# Pressure required for a given lattice parameter c of SrCaTi2O6 (P4/mmm)

At what pressure does the lattice parameter c of SrCaTi2O6 (P4/mmm) equal 7.794 Å to within 0.005 Å? This is determined by PET-OMat-S calculations in UPET. Calculations are available only at the following settings: 0, 2.5, 5 and 7.5 GPa.

Starting at 0 GPa, the result is 7.829 Å. Present result: too high. Relevant relation: pressure usually shortens the lattice parameters. Next setting: 5 GPa. Result at 5 GPa: 7.757 Å.

The linear estimate based on the last two runs is 2.4 GPa. At 2.5 GPa, the nearest setting available, the result is 7.792 Å. With this result the target of 7.794 Å is reached within the tolerance, and the search stops.